## Finding the thickness of a hydrogen-capped film with (111) faces that gives Si (diamond) a chosen band gap

Using revTPSS in VASP 6.6.1, I searched for the thickness of a hydrogen-capped film with (111) faces at which Si (diamond) has a band gap of 1.462 eV, with a tolerance of 0.030 eV. Prior to the calculations reported here, each structure was relaxed with PBE. For this part of the report, the only settings that could be modelled were 6.3, 9.5, 12.6 and 15.8 Å.

I started at 15.8 Å, which gives 0.903 eV. The first run used the setting at one end of the available range, and the value it gave was too low. This meant that only the settings on one side of it were left to try, so the next run used 12.6 Å, which gave 0.994 eV. Moving in the same direction but further, to 9.5 Å, gives 1.135 eV. The change was in the right direction but too small, so a run was made further along at 6.3 Å, giving 1.448 eV. The result is within the tolerance of the target, so the search finished after four runs.